Finding the right shear strain between [001] and [010] for a chosen effective electron mass in BaTiO3 (Amm2)

The aim is to find the shear strain between [001] and [010] that gives BaTiO3 (Amm2) an effective electron mass of 0.698 mₑ, within 0.005 mₑ. This is worked out with a series of calculations using HSE06 in the unnamed plane-wave code. The choice is limited to the settings that can actually be calculated, namely 0, +1.8, +3.6 and +5.4 %.

The first run, at 0 %, gives 0.794 mₑ. The opening run sat at one end of the range of settings, and its value was too high. With only one direction left to explore, we move to +1.8 %, which produces 0.792 mₑ. The value is heading toward the target but falls short, so we push on to +3.6 %, which gives 0.765 mₑ. The step was in the right direction but too short, so we go on to +5.4 % and get 0.700 mₑ. This is close enough to the target of 0.698 mₑ, and the search stops.